This section looks for a crystal among 13 crystals that contain lead whose maximum atomic spin moment is 3.129 μB, within 0.100 μB. Candidates are calculated one after another with PBE in VASP.

Listed below is the mean nearest-neighbour distance of the candidates, as found in earlier calculations.

\begin{tabular}{lrr}
\hline
candidate & structure & mean nearest-neighbour distance (Å) \\
\hline
Na2CoPbO4 & C2/m & 2.230 \\
TiAg2PbO4 & I-4m2 & 2.162 \\
MnPb & P2\_13 & 2.920 \\
LaRu3Pb2 & P6/mmm & 2.849 \\
ZrRuPb2O6 & P4/mmm & 2.184 \\
NiWPb2O6 & I4/m & 2.098 \\
V6GaPb & Pm-3 & 2.403 \\
BaNbCrPbO6 & F-43m & 2.179 \\
NdSn2Pb & P4/mmm & 3.411 \\
RuPbO4 & Cmmm & 2.025 \\
FeCoNiPb & F-43m & 2.649 \\
CrCoIrPb & F-43m & 2.728 \\
La2FeMoPb2 & P-4m2 & 2.955 \\
\hline
\end{tabular}

Within crystals that contain lead, earlier results point to a larger maximum atomic spin moment for those with a larger mean nearest-neighbour distance, in most cases. This serves as a guide in the search.

The first candidate is RuPbO4, and its maximum atomic spin moment comes out as 1.362 μB.

With the result too low, FeCoNiPb follows, having a larger mean nearest-neighbour distance of 2.649 Å. It gives 2.901 μB.

The last two results, joined by a straight line, point to a mean nearest-neighbour distance near 2.741 Å. Next is CrCoIrPb, whose mean nearest-neighbour distance of 2.728 Å is the closest remaining. The result is 2.705 μB.

Contrary to the rule of thumb, CrCoIrPb took the value further from the target. Clearly mean nearest-neighbour distance does not decide everything, and the search continues. Since the value is below the target, a candidate with a larger mean nearest-neighbour distance is chosen: LaRu3Pb2, at 2.849 Å. Its result is 0.394 μB.

The result for LaRu3Pb2 moved away from the target, against the rule of thumb, so mean nearest-neighbour distance is not all that counts. The search goes on. Since the value is below the target, a candidate with a larger mean nearest-neighbour distance is chosen: NdSn2Pb, at 3.411 Å. Its result is 3.152 μB.

This crystal is the one that was looked for, found after five runs.